## Selecting silicon-doped crystals by substitution energy

This entry seeks, among 13 silicon-doped crystals, one with a substitution energy of 2.214 eV, within 0.200 eV. The substitution energy is calculated for one candidate at a time with r2SCAN in the unnamed code.

The table lists the change in volume per atom for each candidate, known from earlier calculations.

| candidate | crystal structure | defect | change in volume (%) |
|---|---|---|---|
| Al3GaO6 | R3 | Si-doped, cell of 40 atoms | 0.441 |
| ZnSe | wurtzite | Si-doped, cell of 36 atoms | 1.570 |
| MgGeP2 | Pna2_1 | Si-doped, cell of 32 atoms | -0.680 |
| Co2NiS4 | I4_1/amd | Si-doped, cell of 28 atoms | 1.288 |
| YScInN3 | I4mm | Si-doped, cell of 30 atoms | 6.537 |
| TaNbAsP | Imm2 | Si-doped, cell of 36 atoms | -0.189 |
| Y2O3 | C2/m | Si-doped, cell of 45 atoms | 3.024 |
| ZnS | P6_3mc | Si-doped, cell of 48 atoms | 0.578 |
| MgAlInO4 | R3m | Si-doped, cell of 28 atoms | 1.179 |
| GaB5As6 | Cm | Si-doped, cell of 36 atoms | -0.681 |
| Al5As2P3 | I-4m2 | Si-doped, cell of 50 atoms | -0.637 |
| Mg2TiGeO6 | R3 | Si-doped, cell of 40 atoms | -1.226 |
| AlIn2As3 | P3m1 | Si-doped, cell of 48 atoms | -0.195 |

Within silicon-doped crystals, earlier results link a larger change in volume per atom to a higher substitution energy in most cases, which guides the choice of candidates.

1. The first candidate is Si-doped AlIn2As3, with a substitution energy of 1.682 eV.
2. Since the result falls short of the target, Si-doped Al3GaO6 follows, its change in volume per atom being larger at 0.441 %. The result is 2.337 eV.

The answer is Si-doped Al3GaO6, whose result of 2.337 eV meets the target after two runs.